Among 12 crystals of space group I4_1/a, one with a band gap within 0.100 eV of 1.147 eV is sought. Calculations with PBEsol in the unnamed plane-wave code are run for one candidate at a time.

From earlier calculations, the candidates have the following values of the formation energy.

| candidate | formation energy (eV/atom) |
|---|---|
| Cu2PdO4 | -0.488 |
| ZnCu2O4 | -0.722 |
| LaNbS4 | -1.344 |
| LuBiO4 | -2.050 |
| WPbSe4 | -0.174 |
| YVO4 | -3.071 |
| NbBiO4 | -2.163 |
| HfGeS4 | -0.858 |
| LaNbSe4 | -1.062 |
| Li4PH | -0.534 |
| LaVO4 | -3.062 |
| LuNbS4 | -1.209 |

Guided by earlier results for crystals of space group I4_1/a, the search assumes that a higher formation energy mostly means a smaller band gap.

For LaVO4, the first candidate, the result is 3.090 eV.

Since the value is above the target, a candidate with a higher formation energy is chosen: LaNbS4, at -1.344 eV/atom. Its result is 1.206 eV.

That makes it the crystal sought, and the search stops after two runs.